**Screening crystals of three elements for a target maximum zone-centre phonon frequency without LO shift**

Among 8 crystals of three elements, we searched for one with a maximum zone-centre phonon frequency without LO shift of 322 cm⁻¹, within 10 cm⁻¹, calculating one candidate at a time with MACE at the MACE-MPA-0 level. Table entries below give the bulk modulus of each candidate as known from earlier calculations.

```
candidate,bulk modulus (GPa)
NbNiMo2 (Heusler),230.81
Ti7Al4Ag3 (P4mm),127.47
Ta3Cr3C4 (P3m1),248.72
MnFe2Ni3 (P2/m),158.12
Ca3SbN (Pm-3m),59.35
CsPbCl3 (cubic perovskite),21.43
Mn2HgS3 (P3m1),37.76
Co2Ni3O5 (R-3m),189.91
```

In earlier results for crystals of three elements, crystals with a higher bulk modulus mostly had a higher maximum zone-centre phonon frequency without LO shift as well, which guides the selection here.

1. A first calculation for Ca3SbN gives 291 cm⁻¹.
2. Since the result falls short of the target, we moved to a higher bulk modulus and calculated Ti7Al4Ag3 (127.47 GPa), obtaining 317 cm⁻¹.

This crystal is therefore the one that was looked for, and the search ends after two runs.